The pressure is sought at which Mo (bcc) has a volume per atom of 15.55 Å³ (tolerance 0.04 Å³). Runs are done with PET-MAD-S 1.6 in UPET. Runs can only be made at the following settings: 0, 2.5, 5, 7.5 and 10 GPa.

Run 1 at 0 GPa: 15.81 Å³.

The result so far is too high, and pressure lowers the volume per atom. On that basis the search continues with 2.5 GPa, which returns 15.58 Å³. 2.5 GPa gives 15.58 Å³, which is within tolerance. The search is complete after two runs.